At which share of In replaced by Ga does the density of Sc2AlInN4 (P2/m) come to 5.5 g/cm³, within 0.1 g/cm³? This is determined from PBEsol calculations carried out in VASP. Within the present scheme, calculations are possible exclusively at 0, 33.3, 66.7 and 100 %.

The search begins at 66.7 %, where the value is 5.2 g/cm³. This is too low, and a single run does not show in which direction to move. A second run is therefore made at 33.3 %, giving 5.3 g/cm³. The last step was in the correct direction but too small. A further step to 0 % yields 5.5 g/cm³. Since this is within the tolerance, the search terminates here, having required three runs.